Finding the pressure at which CsRbSr2I6 (P4/mmm) reaches a target lattice parameter a

We look for the pressure at which CsRbSr2I6 (P4/mmm) has a lattice parameter a of 6.1224 Å. A difference of 0.0300 Å is allowed. The runs use SevenNet-l3i5 in SevenNet. We can only run the calculation at 0, 1, 2 and 4 GPa. No other settings are available.

The first setting is 0 GPa. It gives 6.4535 Å. The last run gives a value that is too high. The next setting follows from the fact that pressure usually shortens the lattice parameters. It is 2 GPa, and it gives 6.2161 Å.

This is closer, but still short of the target. The next run is at 4 GPa, further on. The result is 6.0624 Å. There is no setting between 2 GPa and 4 GPa. The target, 6.1224 Å, falls between their results, but neither is close enough. The best we can do is 4 GPa, which gives 6.0624 Å. If the value changed linearly between the two, it would reach the target at about 3.2 GPa.